# Screening crystals that contain chromium for a target maximum atomic spin moment

The target is a maximum atomic spin moment of 1.75 μB ± 0.10 μB. Among 11 crystals that contain chromium, candidates are calculated one by one using PBE (Quantum ESPRESSO 7.5).

From earlier calculations, the candidates have the following mean nearest-neighbour distances:

```
candidate            mean nearest-neighbour distance (Å)
CrFeNiPt (P4mm)                                     2.55
CrAl3O6 (R3)                                        1.89
Cr2FeCoMo2B4 (P2/m)                                 2.08
ZnCrGaFe (P4mm)                                     2.58
CrBiPO (P4/nmm)                                     2.34
Cr2MoO9 (Cmmm)                                      1.82
CrWO6 (P4/mmm)                                      1.85
ZnCr2Se4 (spinel)                                   2.50
CrSi (P6_3/mmc)                                     2.33
CrWN2 (P-3m1)                                       2.08
YCrO4 (I4_1/a)                                      1.83
```

Previous results for crystals that contain chromium establish a tendency for the maximum atomic spin moment to be larger where the mean nearest-neighbour distance is larger. The search makes use of this. Starting with CrWO6, the maximum atomic spin moment is 0.17 μB. The result is too low. Next is a crystal with a larger mean nearest-neighbour distance: CrSi, with 2.33 Å. It gives 1.85 μB. As this result lies within tolerance of the target value, this crystal is the one sought.